**Determination of the share of S replaced by Se at which HfS2 (single layer) attains a target band gap**

We searched for the share of S replaced by Se that brought the band gap of HfS2 (single layer) to 1.015 eV, within 0.010 eV, using optB86b-vdW calculations performed with VASP 6.6.1. Structural relaxation had been carried out beforehand with PBEsol, and those structures were used without change. The grid of settings comprised 0, 16.7, 83.3 and 100 % only.

Starting at 0 %, we obtained 1.074 eV. Since the result from the extreme setting used first was too high, all remaining candidates lay on one side of it. The run with 16.7 % followed and yielded 1.015 eV. With this result inside the tolerance, the search ended.